## Screening of films with (010) faces that contain carbon for a wanted work function

A work function of 3.54 eV, to within 0.07 eV, is the aim of a search among 12 films with (010) faces that contain carbon. Candidates are calculated one at a time with PBEsol in VASP.

The mean nearest-neighbour distance of each candidate is known from earlier calculations and is listed below.

```
candidate      crystal structure                     film  mean nearest-neighbour distance (Å)
Ta2VC3(010)                 Immm                    6.5 Å                                2.096
Si3GeC2(010)                  Cc                   15.2 Å                                1.958
Ta3Nb2C5(010)               Immm                    6.7 Å                                2.150
Nb2CN(010)                  Pmmn                    4.4 Å                                2.141
ZrHf3CN(010)                Amm2                    3.8 Å                                2.198
HfTi2CN2(010)               Immm                    8.8 Å                                2.099
SiC3N4(010)                    –  11 Å, Si at the surface                                1.452
TaNbVC3(010)                Imm2                    4.4 Å                                2.086
ZrTiC2(010)                 Pmmn                    9.6 Å                                2.002
Ta3CN2(010)                 Ama2                    4.5 Å                                2.000
Si4GeC(010)                   Cm                    5.4 Å                                2.041
Zr4CN(010)                  Cmmm                    7.7 Å                                2.235
```

Among films with (010) faces that contain carbon, a smaller work function is mostly seen where the mean nearest-neighbour distance is larger, according to earlier results. This guides the selection.

As the first candidate, Ta2VC3(010) is calculated, and its work function comes out as 3.73 eV. Too high a value is obtained, so the search moves to a larger mean nearest-neighbour distance. For Ta3Nb2C5(010), with 2.150 Å, the result is 3.55 eV. The target is met by this crystal, so no further candidates are examined.